Which of 9 crystals that contain aluminium has a band gap of 0.4 eV, within 0.1 eV? We calculated the band gap with optB88-vdW in SIESTA, one candidate at a time.

Earlier calculations provide the formation energy for all candidates, as summarised below.

| candidate | formation energy (eV/atom) |
|---|---|
| AlCu6Pb (Pmm2) | 0.042 |
| LiAlO2 (R3m) | -3.001 |
| Al7Sb3P4 (R3m) | -0.464 |
| Al2GaSb2As (P3m1) | -0.280 |
| LaScAl2O6 (R32) | -3.584 |
| ScAl2InN4 (Cmmm) | -1.220 |
| LiLu4AlS8 (F-43m) | -2.064 |
| AlB2N3 (Fmm2) | -1.393 |
| AlIn4Sb5 (R3m) | -0.128 |

Earlier results establish a tendency within crystals that contain aluminium: those with a higher formation energy mostly have a smaller band gap. The candidates were chosen with this in mind.

The calculation for AlIn4Sb5, taken first, gives 0.0 eV.

With the value below the target, the search moved to Al7Sb3P4, a crystal with a lower formation energy (-0.464 eV/atom), which gives 0.4 eV.

This crystal thus satisfies the target of 0.4 eV within the tolerance and is the one sought.